Biaxial strain in the (0001) plane as a control on the in-plane stress of LaCo5 (P6/mmm)

We sought the biaxial strain in the (0001) plane at which the in-plane stress of LaCo5 (P6/mmm) reached 3.06 GPa to within 0.30 GPa, using CHGNet 0.3.0 calculations in the chgnet package. Only the settings -2, -1, +1 and +2 % were accessible to the calculations.

The search began at −2 %, with a result of −3.08 GPa.

The value was too low. Since more stretching needs more tensile stress, the next run used −1 %, which gave −1.64 GPa.

A linear estimate from the last two runs put the target near +2.3 %, so we ran at +2 %, the closest setting available. It gave 3.08 GPa.

That result lay close enough to the target of 3.06 GPa, so no further runs were made.